**Setting the mean nearest-neighbour distance of InCuI4 (C2/m) by varying the pressure**

At what pressure does the mean nearest-neighbour distance of InCuI4 (C2/m) reach 2.8379 Å, to within 0.0050 Å? We answer this with r2SCAN+D3(BJ) calculations in GPAW 26.7.0. Calculations are available only at 0, 2, 4 and 8 GPa, so the answer has to be one of these settings.

We begin at 0 GPa and obtain 2.8716 Å. Because pressure usually brings the atoms closer together and the current value is too high, the search moves to 4 GPa. The result there is 2.8083 Å. A straight line through the last two runs reaches the target at about 2.1 GPa. The nearest available setting is 2 GPa, which gives 2.8370 Å. That is close enough to 2.8379 Å, and the search stops after three runs.